**Target transverse strain for HfTiN2 (P4/mmm): a search over strain along [110] under uniaxial stress**

Question: what strain along [110] under uniaxial stress gives HfTiN2 (P4/mmm) a transverse strain of 0.267 %, within 0.030 %? The runs below use r2SCAN as implemented in VASP 6.6.1. I can run calculations only at the following settings: -1.6, -0.8, +0.8 and +1.6 %.

The first run, at -0.8 %, gives 0.127 %. The value so far is too low. Since a crystal that is stretched in one direction usually shrinks across it, I moved to -1.6 %, which gives 0.263 %. It matches the target of 0.267 % within the tolerance. Search complete.